# A target Fermi velocity among crystals of space group Amm2

A Fermi velocity of 4.62 ×10⁵ m/s, within 0.05 ×10⁵ m/s, is the target for a search among 8 crystals of space group Amm2. Each candidate is calculated in turn with PBE in VASP. All structures had previously been relaxed using PBEsol. The table below lists the known mean atomic mass of each candidate.

```
candidate,mean atomic mass (u)
Ca2GaSn,67.15
TaMnC2,64.98
SrZrSi2,58.75
MnCrC2,32.74
NbMnC2,42.97
InNiSn,97.41
Sc2SiGe,47.66
VMnC2,32.48
```

A trend is known from earlier results for crystals of space group Amm2: a higher mean atomic mass mostly goes with a higher Fermi velocity. It is applied here to guide the choice.

Calculation of the first candidate, TaMnC2, yields 3.42 ×10⁵ m/s.

With the result too low, InNiSn is calculated next, as its mean atomic mass of 97.41 u is higher. The value obtained is 7.06 ×10⁵ m/s.

From a straight line through the two most recent points, a mean atomic mass of about 75.67 u is expected to meet the target. Among those left, Ca2GaSn (67.15 u) is nearest, and its result is 4.38 ×10⁵ m/s.

For the target of 4.62 ×10⁵ m/s, the mean atomic mass of the wanted crystal is placed between 67.15 u and 97.41 u by the results so far and the search rule. No remaining candidate was found in this range. Of the three runs made, the closest result was given by Ca2GaSn, at 4.38 ×10⁵ m/s.